## Finding a given ionisation energy among films that contain tellurium

Candidates: 9 films that contain tellurium. Target ionisation energy 5.15 eV ± 0.03 eV. One calculation per candidate, revTPSS, VASP 6.6.1. Relaxation was done separately, with r2SCAN.

Earlier calculations give the following band gap for the candidates.

```json
[
  {"candidate": "Sn3Te2Se(11-20)", "crystal structure": "P-3m1", "film": "8.7 Å", "band gap (eV)": 0.704},
  {"candidate": "Sn3TeSe2(11-20)", "crystal structure": "P-3m1", "film": "4.4 Å", "band gap (eV)": 1.160},
  {"candidate": "PbTe(010)", "crystal structure": "NiAs type", "film": "7.7 Å", "band gap (eV)": 0.731},
  {"candidate": "HgCdTe2(11-20)", "crystal structure": "R3m", "film": "9.4 Å", "band gap (eV)": 1.100},
  {"candidate": "MgHgTe2(11-20)", "crystal structure": "R3m", "film": "6.9 Å", "band gap (eV)": 1.439},
  {"candidate": "AgInTe2(110)", "crystal structure": "I-42d", "film": "9.1 Å", "band gap (eV)": 1.224},
  {"candidate": "MgCd2Te2Se(11-20)", "crystal structure": "P3m1", "film": "8.9 Å", "band gap (eV)": 1.955},
  {"candidate": "MgTe2(110)", "crystal structure": "Pa-3", "film": "5.0 Å", "band gap (eV)": 1.207},
  {"candidate": "SnPb2Te2Se(100)", "crystal structure": "Imm2", "film": "8.9 Å", "band gap (eV)": 0.594}
]
```

Earlier results for films that contain tellurium show that a larger band gap mostly goes with a higher ionisation energy. This guides the choice of candidates here.

First candidate: MgHgTe2(11-20). Ionisation energy: 5.30 eV. Too high, so the search moves to a smaller band gap. AgInTe2(110), with 1.224 eV, gives 5.22 eV. Estimate by straight line: band gap ≈ 1.036 eV. Next HgCdTe2(11-20) (1.100 eV): 5.15 eV. Accepted as the crystal looked for. Total: three runs.